The task here is to find, among 15 crystals of space group R-3m, a crystal whose formation energy is -0.4075 eV/atom within 0.1000 eV/atom. Each candidate is calculated in turn with MACE-MPA-0 in MACE 0.3.16. The following table gives the mean nearest-neighbour distance for each candidate. All values come from earlier calculations.

| candidate | mean nearest-neighbour distance (Å) |
|---|---|
| MgCd2Ag4Sn | 2.8863 |
| Mg2ScAl3O8 | 1.9594 |
| FeNiSi4 | 2.3253 |
| Li4HgP2 | 2.5120 |
| In2Fe3Mo3 | 2.6306 |
| HfTi3O8 | 2.0673 |
| Li2ICl | 2.7748 |
| RbLi6BiO6 | 2.0912 |
| ErNbC2 | 2.3176 |
| Ni4CuPdSn2 | 2.5588 |
| TaNbMn2Ru4 | 2.6811 |
| Ga3In2N5 | 2.1922 |
| InCuO2 | 1.9474 |
| TaMoB2 | 2.2554 |
| Co3PtGeS2 | 2.2886 |

Among crystals of space group R-3m, a larger mean nearest-neighbour distance mostly goes with a higher formation energy, as earlier results show. This tells us which candidates to try first.

1. The search opens with ErNbC2, which gives -0.5294 eV/atom.
2. Since the value is too low, we choose FeNiSi4, which has a larger mean nearest-neighbour distance of 2.3253 Å. The calculation yields -0.3531 eV/atom.

The result agrees with the target within the tolerance, so the search ends with this crystal.